Using PBE in VASP 6.6.1, we calculated the volume per atom for one candidate at a time in order to find which of 15 crystals that contain lithium reaches 11.2 Å³ within 0.4 Å³. Below, the candidates are listed together with their previously known mean atomic mass.

```
candidate,structure,mean atomic mass (u)
Li16Ta2N8O,R-3,22.26
LiScCu2O4,P4/mmm,30.37
LiMnPO4,Fdd2,22.41
Na3LiC2O6,Cm,16.33
CaLi4CdSn2,R-3m,52.21
Li4ZnCd3As4,P-43m,60.84
LiAlSn2O6,P4/mmm,36.73
Li6SeC,P-6m2,16.58
Li3P,Fm-3m,12.95
Li4Fe2SiGe,P-3m1,30.02
LiCNO,Cm,12.24
Cs2LiLaI6,Fm-3m,117.31
Li4Ru3MoP4,Amm2,45.90
LiO2,Fd-3m,12.98
Li5Mg7Fe4,R3m,26.76
```

In previous work on crystals that contain lithium, crystals with a higher mean atomic mass were found for the most part to have a larger volume per atom. This observation informed the order in which candidates were examined.

We began with Li3P, for which the volume per atom was calculated to be 13.0 Å³. With the result above the target, the search moved to LiCNO, whose mean atomic mass is lower at 12.24 u, and obtained 11.3 Å³. As the value lies within the tolerance, this is the crystal sought, found after two runs.